At which biaxial strain in the (0001) plane does the Fermi velocity of NbN (NiAs type) reach 4.736 ×10⁵ m/s, within 0.007 ×10⁵ m/s? Runs with WC in FLEUR answer this. The calculations start from structures already relaxed with PBEsol. The available settings are -1, 0, +1 and +2 %. No other setting can be run.

At 0 %, the first calculation gives 4.722 ×10⁵ m/s. Too low, but the direction is not yet clear from a single run. A second run at +1 % gives 4.755 ×10⁵ m/s. Between the adjacent settings 0 % and +1 % the result crosses 4.736 ×10⁵ m/s, but neither lands within the tolerance, so no available setting fits. The nearest result is 4.722 ×10⁵ m/s, from 0 %. A straight line through both results meets the target at roughly +0.4 %.